Among 13 films that contain indium, one with an electron affinity of 4.372 eV, within 0.030 eV, is sought. Candidates are calculated one at a time with PBE in SIESTA 5.4.2.

The table lists the band gap for each candidate, taken from earlier calculations.

```
candidate           crystal structure                    film  band gap (eV)
LaInCu2O4(11-20)                    –  8 Å, In at the surface          1.266
GaInSbAs(11-20)                  P3m1                   4.4 Å          1.542
InAlN2(010)                    Pmc2_1                  17.4 Å          0.960
Ga5InAs3P3(10-10)                P31m                   6.0 Å          1.012
Ga3InO6(0001)                       –  9 Å, In at the surface          1.774
AlIn2Sb2As(11-20)                P3m1                   6.7 Å          0.453
In5As4P(100)                    I-4m2                   8.7 Å          0.945
InCl(001)                           –  9 Å, In at the surface          2.002
AlGa3InAs5(010)                    Cm                   8.3 Å          1.208
AlInSe3(10-10)                    R32                   7.8 Å          1.013
Al2GaIn2Sb5(11-20)                R3m                   6.8 Å          0.233
Ga2InSb3(010)                    Imm2                  20.2 Å          0.311
AlGaIn3Sb3N2(010)                  Cm                   8.0 Å          0.398
```

For films that contain indium, earlier results show that the electron affinity is mostly smaller when the band gap is larger, so the next candidate is chosen with that in mind.

Calculated first, InAlN2(010) gives an electron affinity of 3.939 eV. Since the value is too low, Ga2InSb3(010) follows, with its smaller band gap of 0.311 eV. The result is 4.039 eV. That lies below the target. Choosing a smaller band gap leads to Al2GaIn2Sb5(11-20), at 0.233 eV, which gives 4.377 eV. Its result matches the target of 4.372 eV within the tolerance, and the search stops after three runs.